For Mg14AlGa (Amm2), the shear strain between [100] and [001] is changed until the mean nearest-neighbour distance is 3.061 Å, within 0.002 Å. All runs are done with PBEsol in the unnamed code. Only the values 0, +1.5, +3 and +4.5 % can be sampled in the calculations.

We start at +4.5 %. The result is 3.025 Å.

Run one used the outermost setting, and the value came out too low. The remaining settings are all on one side. The search moved to +3 %. This run gave 3.040 Å.

A linear estimate from the last two runs puts the target near +0.9 %. The closest setting is +1.5 %. It gives 3.054 Å.

The value moved toward the target but did not reach it. The next run goes further, to 0 %. It gives 3.062 Å.

This value is close enough to the target. The search is complete after four runs.

The table below lists all runs in the order in which they were made.

\begin{tabular}{lr}
\hline
strain (\%) & mean nearest-neighbour distance (Å) \\
\hline
4.5 & 3.025 \\
3 & 3.040 \\
1.5 & 3.054 \\
0 & 3.062 \\
\hline
\end{tabular}